This section finds the biaxial strain in the (001) plane at which GaP (zinc blende) has a mean nearest-neighbour distance of 2.361 Å, within 0.001 Å. The runs use PET-OMAD-S in UPET 0.3.1. Values can be obtained at -1.6, -0.8, 0, +0.8 and +1.6 %, but not in between.

The first run, at 0 %, gives 2.355 Å. The result so far is too low. Since stretching a crystal usually moves its atoms apart, the next setting is +0.8 %. It gives 2.361 Å. The result is close enough to the target. The search took two runs.